The task is to find the strain along [100] under uniaxial stress at which the band gap of Ga2InP3 (I-4m2) reaches 1.567 eV, within 0.009 eV. We answer this with r2SCAN calculations in the unnamed code. The available settings are -3.6, -2.4, -1.2 and 0 %. Nothing in between can be computed.

We start at 0 % and get 1.617 eV. The first run used the setting at one end of the range, and its result was already too high. That leaves only the settings on one side, so the next run uses -1.2 %, which gives 1.592 eV. Drawing a straight line through the last two results, the target lies near -2.4 %. The nearest available setting, -2.4 %, gives 1.547 eV. Here the search runs out of settings. 1.567 eV lies between what -2.4 % and -1.2 % give, but both results are outside the tolerance. The nearer one comes from -2.4 %, with 1.547 eV. A straight line between the two results suggests about -1.9 % as the setting that would reach the target.